# Finding the biaxial strain in the (0001) plane that gives SnSb2Te4 (R-3m) a desired strain normal to the plane

We want to find the biaxial strain in the (0001) plane at which SnSb2Te4 (R-3m) has a strain normal to the plane of -1.21 %, to within 0.30 %, using r2SCAN+rVV10 calculations in VASP. Calculations are available only at the following settings: -2.4, -1.2, +1.2 and +2.4 %.

The first run, at +2.4 %, gives -2.76 %.

With the result too low, we can rely on a simple physical fact: a crystal that is stretched in a plane usually gets thinner across it. The setting that this suggests next is -1.2 %, and it gives 1.34 %.

The last two runs, joined by a straight line, suggest about +1.0 %. We therefore try +1.2 %, the nearest available setting, which gives -1.36 %.

This is close enough to -1.21 % to end the search, which took three runs in total.